We want to find the pressure that brings the mean nearest-neighbour distance of ZnGeB4 (Pmmm) to 1.965 Å, within 0.002 Å. The mean nearest-neighbour distance is calculated with LDA, using CP2K. Calculations can be run only at the following settings: 0, 3, 6 and 9 GPa.

At 0 GPa, the first calculation gives 1.977 Å. The value so far is too high. Since pressure usually brings the atoms closer together, the next run moves to 3 GPa, which gives 1.966 Å. With this result inside the tolerance, the search for 1.965 Å is complete after two runs.